Searching sheets that contain gallium for a crystal with the minimum direct gap I need

Among 10 sheets that contain gallium, I looked for one with a minimum direct gap of 1.123 eV (within 0.040 eV), calculating the candidates one after another with PBEsol in Quantum ESPRESSO 7.5. From earlier calculations, the mean nearest-neighbour distance of each candidate is already known:

```
candidate,mean nearest-neighbour distance (Å)
GaSbTe2S,2.7426
GaIn2Te3,2.6907
GaSBr,2.4429
GaSb3Te5Se,2.8262
GaIn3Se4,2.5669
Ga2SeS,2.3947
GaIn3Te4,2.7173
NaGaI4,2.8234
GaBCO,1.7537
GaTlTeSe,2.6547
```

The choice of candidates is guided by earlier results for sheets that contain gallium, in which a larger mean nearest-neighbour distance has mostly gone together with a smaller minimum direct gap.

GaTlTeSe was calculated first and gives a minimum direct gap of 1.335 eV. As the result lies above the target, the search continues with NaGaI4, where the mean nearest-neighbour distance is larger at 2.8234 Å, and obtains 1.095 eV. That matches the target of 1.123 eV, and the search ends after two runs.